For Na2Re2AsP (P4mm), the biaxial strain in the (001) plane giving a density of states near the Fermi level of 0.59 states/eV per atom (within 0.01 states/eV per atom) is determined by PBE calculations in CP2K. Runs can be made at -1.5, 0, +1.5 and +3 % and at no other settings.

We start at 0 % and obtain 0.49 states/eV per atom. This is too low, and one run does not show which way to go. A second run at -1.5 % gives 0.48 states/eV per atom. Going the other way, a run at +3 % yields 0.58 states/eV per atom. This satisfies the target within tolerance, and the search ends.